**Identifying a crystal with a specified surface energy among films that contain tin**

The aim was to find which of 16 films that contain tin has a surface energy of 0.86 J/m², within 0.04 J/m². Candidates were calculated one after another using MACE-MPA-0 in MACE. The mean nearest-neighbour distance of each candidate is known from earlier calculations and is listed below.

```
candidate         crystal structure    film  mean nearest-neighbour distance (Å)
ZnSnN2(11-20)                   R3m   8.5 Å                               2.0232
GeSnTe2(110)                 P4/mmm   9.1 Å                               3.0129
Mg2SiSnN4(100)                  I-4   7.1 Å                               1.8591
CdSnO3(11-20)                   R3c  11.1 Å                               2.0863
Ni3Sn2Sb2(001)                 C2/m  10.2 Å                               2.5777
Mg3SnPb2Se6(010)               C2/m   6.2 Å                               2.7585
Ni3CuSn2(001)                  Immm   6.4 Å                               2.5763
MgSnO2(010)                  P2_1/m   3.6 Å                               2.0242
ZnSnO3(001)                    C2/m  23.0 Å                               1.9976
MgSnCS(11-20)                   R3m   5.7 Å                               2.0811
ZnSnAs2(110)                  I-42d   4.1 Å                               2.5166
MgSnAs2(110)                  I-42d   8.7 Å                               2.6144
CaSn(010)                      Cmcm  22.9 Å                               3.1307
Cu3AuSn4(10-10)               P-3m1   3.6 Å                               2.6180
SnPb2Se3(11-20)               P-3m1   4.3 Å                               2.8103
Sn3Te2Se(10-10)               P-3m1  11.4 Å                               2.9658
```

In earlier results for films that contain tin, crystals whose mean nearest-neighbour distance is larger mostly have a lower surface energy. We rely on this trend when selecting candidates.

For the first candidate, MgSnAs2(110), the surface energy came out as 0.51 J/m². With the result below the target, we turned to ZnSnAs2(110), whose mean nearest-neighbour distance of 2.5166 Å is smaller. It yielded 0.49 J/m². Contrary to the rule of thumb, ZnSnAs2(110) moved the result away from the target. Factors other than the mean nearest-neighbour distance must also play a part. To raise the result, the next candidate needed a smaller mean nearest-neighbour distance. MgSnCS(11-20), with 2.0811 Å, gave −0.21 J/m². MgSnCS(11-20) did not follow the rule of thumb, since its result lay further from the target. The mean nearest-neighbour distance is thus only a partial guide. With the result below the target, we turned to Mg2SiSnN4(100), whose mean nearest-neighbour distance of 1.8591 Å is smaller. It yielded 2.70 J/m². Drawing a straight line through the last two results gives a mean nearest-neighbour distance of about 1.9995 Å for the target. We chose ZnSnO3(001), at 1.9976 Å, and obtained 0.84 J/m². It is therefore the crystal that was looked for. The search required five runs.